**Tuning the change in volume per atom of Cd3Te2Se (P3m1) by pressure**

For Cd3Te2Se (P3m1), we look for the pressure that gives a change in volume per atom of -9.4 %, accepting a deviation of 0.4 %. The runs are done with LAMMPS at the bond-order level. For this question, only the settings 1.5, 3, 4.5 and 6 GPa are open to us in the runs.

The first run, at 6 GPa, gives -11.6 %. The first run used a setting at one end of the available range, and its result came out too low. Only settings on one side are left to try, so the next run uses 3 GPa. It gives -6.8 %. From a linear estimate through the two most recent runs, the target should lie at about 4.6 GPa. The next run is at 4.5 GPa, the nearest available setting, and gives -9.5 %. This lies within the tolerance around the target of -9.4 %, so the search ends after three runs.